We searched among 11 crystals that contain sulfur for one with a maximum zone-centre phonon frequency without LO shift of 320.9 cm⁻¹, within 10.0 cm⁻¹, calculating the maximum zone-centre phonon frequency without LO shift with SevenNet-0 in SevenNet 0.13.0 for one candidate at a time.

The candidates and their mean nearest-neighbour distance, taken from earlier calculations, are summarised in the following table.

| candidate | structure | mean nearest-neighbour distance (Å) |
|---|---|---|
| Be4CdS5 | I-4m2 | 2.17 |
| MgZnS2 | P-4m2 | 2.40 |
| BaHfSO2 | P4/mmm | 2.38 |
| HfPtS4 | P-4m2 | 2.45 |
| NbSbS4 | Cmmm | 2.49 |
| SnPbSO2 | P4/mmm | 2.34 |
| Ge3Pb3Te5S | Pmmm | 3.06 |
| TaVS5 | Amm2 | 2.29 |
| ZrS2 | Fd-3m | 2.58 |
| CaYPS | P4/mmm | 2.84 |
| Mg3SO2 | P-3m1 | 2.26 |

Among crystals that contain sulfur, earlier results indicate that a larger mean nearest-neighbour distance is mostly accompanied by a lower maximum zone-centre phonon frequency without LO shift. This relation was used to select the next candidate.

1. For the first candidate, Be4CdS5, we obtain a maximum zone-centre phonon frequency without LO shift of 596.9 cm⁻¹.
2. This is above the target, so we turned to a crystal with a larger mean nearest-neighbour distance, namely CaYPS (2.84 Å), which gives 259.3 cm⁻¹.
3. The value falls short of the target, and we therefore selected ZrS2, whose mean nearest-neighbour distance of 2.58 Å is smaller. Its calculation gives 320.3 cm⁻¹.

Its value matches the target of 320.9 cm⁻¹ within the tolerance, so this is the crystal that was sought.